Using SevenNet-l3i5+D3(BJ) in SevenNet, we calculate the elastic constant C12 of one candidate at a time, looking among 10 crystals of space group P4/mmm for one that gives 69.6 GPa within 4.0 GPa.

From earlier calculations, we already know the volume per atom of each candidate. They are listed here.

```
candidate,volume per atom (Å³)
Ba2ZrSnO6,14.786
KN3,17.218
K2CdBr2F2,27.213
Ca2TaAlO6,11.652
Sr2TiMnO6,11.641
TaAlPb2O6,12.356
Ba2TaAlO6,13.039
ScInN2,11.995
KNaTa2O6,12.674
Ba2ZrPbO6,15.625
```

Among crystals of space group P4/mmm, earlier results show that the elastic constant C12 is mostly lower when the volume per atom is larger. This guides our choice of candidate.

Starting with KNaTa2O6, we get an elastic constant C12 of 75.2 GPa. To bring the value down toward the target, we try Ba2TaAlO6, with a larger volume per atom of 13.039 Å³. The result is 102.0 GPa. For Ba2TaAlO6 the value went the wrong way, which the rule of thumb did not predict. This shows the volume per atom is only part of the story, and the search continues. To bring the value down toward the target, we try KN3, with a larger volume per atom of 17.218 Å³. The result is 13.7 GPa. From a linear estimate through the last two points, the target lay near a volume per atom of 14.572 Å³. The nearest candidate left was Ba2ZrSnO6, with 14.786 Å³. Its result was 78.1 GPa. If the volume per atom and the result were linked by a straight line, the target would sit at about 15.107 Å³. We choose Ba2ZrPbO6, whose volume per atom of 15.625 Å³ is closest, and get 71.0 GPa. This lies within the tolerance, so the search ends with this crystal.